### Finding the pressure at which ZnO (wurtzite) reaches a wanted mean nearest-neighbour distance

For ZnO (wurtzite), we ask which pressure gives a mean nearest-neighbour distance of 1.98 Å, with a tolerance of 0.01 Å, and answer it with PET-OMAD-S runs in UPET 0.3.1. Runs can be performed at 0, 5, 10 and 20 GPa, but not at any intermediate setting.

Our first run is at 20 GPa and gives 1.90 Å.

Because pressure usually brings the atoms closer together, a value that is too low points toward 10 GPa. That run gives 1.93 Å.

Not far enough yet. Continuing to 5 GPa gives 1.95 Å.

Fitting a straight line to the last two runs gives about -2.5 GPa. Running at 0 GPa, the nearest setting, yields 1.97 Å.

This matches the target of 1.98 Å within the tolerance, so the search ends.

All the runs described above appear in the following table, in the order in which they were made.

\begin{tabular}{lr}
\hline
pressure (GPa) & mean nearest-neighbour distance (Å) \\
\hline
20 & 1.90 \\
10 & 1.93 \\
5 & 1.95 \\
0 & 1.97 \\
\hline
\end{tabular}